## Search for the biaxial strain in the (0001) plane that gives Ni3PtSi4 (R3) the wanted density

Calculations with PBEsol (GPAW) were used to establish which biaxial strain in the (0001) plane brings the density of Ni3PtSi4 (R3) to 8.49 g/cm³, with a tolerance of 0.01 g/cm³. Runs are restricted to -4.5, -3, -1.5 and 0 %.

The first run, at 0 %, gives 8.31 g/cm³. Because stretching a crystal usually lowers its density, a result that is too low points to -1.5 % as the next setting. That run gives 8.39 g/cm³. A linear estimate from the last two points puts the target near -3.4 %, so the next run is at -3 %, the closest available setting. It yields 8.48 g/cm³. That is close enough to 8.49 g/cm³, and the search concludes after three runs.